At which share of In replaced by Al does GaIn3P4 (Pm) have a Debye temperature of 314 K? Tolerance 9 K. Runs use PET-MAD-S 1.6 in UPET. We can compute at 0, 33.3, 66.7 and 100 % and at no other settings.

Run 1, at 66.7 %, gives 414 K. Value too high so far. Direction unknown, so tried 33.3 %. Got 359 K.

From a straight line through the last two results: about 6 %. Nearest setting, 0 %, gives 315 K. This meets the target of 314 K. Done after three runs.